## Finding the pressure at which YInN2 (R-3m) reaches a target volume per atom

At what pressure does YInN2 (R-3m) reach a volume per atom of 13.043 Å³, within 0.020 Å³? Calculations with PET-MAD-S 1.6+D3(BJ) in UPET 0.3.1 can answer that, as follows. The set of settings is fixed at 0, 1.5, 3 and 4.5 GPa, and runs outside that set are not possible.

The first run, at 0 GPa, gives 13.359 Å³.

The value so far is too high. Since pressure lowers the volume per atom, the next setting to try is 1.5 GPa, which gives 13.252 Å³.

A straight line through the last two runs reaches the target at about 4.4 GPa. The nearest available setting is 4.5 GPa, which gives 13.044 Å³.

That counts as a match for the target, and the search is finished after three runs.